We want the thickness of a film with (10-10) faces at which Ta2NbN3 (P-62m) has a mean nearest-neighbour distance of 2.0957 Å. A deviation of up to 0.0030 Å is acceptable. The calculations use SevenNet-0 in SevenNet 0.13.0. The allowed settings are 4.5, 9, 13.5 and 18 Å, and no others.

Step 1: run at 4.5 Å. The value is 2.0311 Å.

A first result below the target at the outermost setting leaves only one direction open. The search therefore turns to 13.5 Å and finds 2.0816 Å.

The value moved toward the target without reaching it. So we go further, to 18 Å. The result is 2.0937 Å.

This lies within the tolerance, so we are done.

The table below lists all runs described above. They appear in the order in which they were made.

| thickness (Å) | mean nearest-neighbour distance (Å) |
|---|---|
| 4.5 | 2.0311 |
| 13.5 | 2.0816 |
| 18 | 2.0937 |